### Finding the biaxial strain in the (0001) plane that gives Li2NbBiO6 (R-3) a wanted band gap

For Li2NbBiO6 (R-3) I look for the biaxial strain in the (0001) plane that brings the band gap to 2.727 eV within 0.004 eV. The runs are HSE06@PBE calculations done in GPAW. The structures used here had been relaxed beforehand with PBE, not with the method of the calculations themselves. The available settings are limited to -1, -0.5, 0, +0.5 and +1 %. No other settings can be run.

Beginning with 0 %, I get 2.686 eV.

Too low. To find the direction I need a second point, and at +0.5 % I obtain 2.666 eV.

The linear estimate through the last two points is −1.02 %. Taking the nearest available setting, −1 %, I obtain 2.728 eV.

This meets the target of 2.727 eV within the tolerance, so no further run is needed.